Which of 12 crystals of space group Cmmm has a mean nearest-neighbour distance of 2.536 Å, within a tolerance of 0.050 Å? To answer this, the mean nearest-neighbour distance is computed for each candidate in turn with PET-MAD-S 1.6 in UPET 0.3.1. For all candidates, the mean atomic mass is available beforehand and appears in the table that follows.

| candidate | mean atomic mass (u) |
|---|---|
| TaNb3C4 | 63.46 |
| CsInI4 | 125.89 |
| HfWO4 | 71.05 |
| Pb4Te3S | 155.46 |
| Sc7InN8 | 33.85 |
| HfGe3O8 | 43.70 |
| La3Pb7 | 186.71 |
| WMoO6 | 46.97 |
| V5In | 61.59 |
| HfSi | 103.29 |
| TiAl6Mo | 38.21 |
| HfTiCu2Ge2 | 83.12 |

For crystals of space group Cmmm, the mean atomic mass and the mean nearest-neighbour distance have been found to rise together in most cases, which informs the selection of the next candidate.

For HfGe3O8, the first candidate, the mean nearest-neighbour distance is found to be 1.907 Å.

As the result is too low, HfSi is chosen next, its mean atomic mass of 103.29 u being higher. It produces 2.689 Å.

The last two results, taken along a straight line, suggest a mean atomic mass near 91.63 u. Among those not yet calculated, HfTiCu2Ge2 comes closest at 83.12 u. Its result is 2.562 Å.

With this value the search is complete, as this crystal meets the requirement.